Candidates for a given minimum direct gap among crystals that contain germanium

The question addressed is which of 12 crystals that contain germanium has a minimum direct gap of 6.262 eV, within 0.200 eV. The minimum direct gap is calculated one candidate at a time with HSE06@PBE in GPAW 26.7.0. Relaxation of the crystal structures was carried out earlier with r2SCAN.

Known values of the mean atomic mass are available for every candidate, as listed here.

| candidate | structure | mean atomic mass (u) |
|---|---|---|
| HfGe3O8 | P2/m | 43.70 |
| GeSn3O8 | Immm | 46.40 |
| Ge2SnN4 | Pm | 45.71 |
| Zn2Ge2AsP3 | C2 | 55.48 |
| MgGeAs2 | Pna2_1 | 61.69 |
| HfGeO3 | cubic perovskite | 59.82 |
| GeO2 | Pbcn | 34.88 |
| Li4GeCO6 | C2 | 17.37 |
| SrGeTeO6 | P312 | 42.65 |
| CaGeH2O4 | I-42d | 22.34 |
| Mg2CdGeO4 | Cm | 37.21 |
| GeSnSe4 | I-4 | 84.54 |

In choosing candidates, use is made of earlier results for crystals that contain germanium, in which a smaller minimum direct gap was mostly found where the mean atomic mass was higher.

A first calculation was made for GeO2, giving 3.754 eV.

The value is too low. The search moves to a lower mean atomic mass. For Li4GeCO6, with 17.37 u, the result is 6.366 eV.

With this result, the crystal sought is identified, and the search is stopped.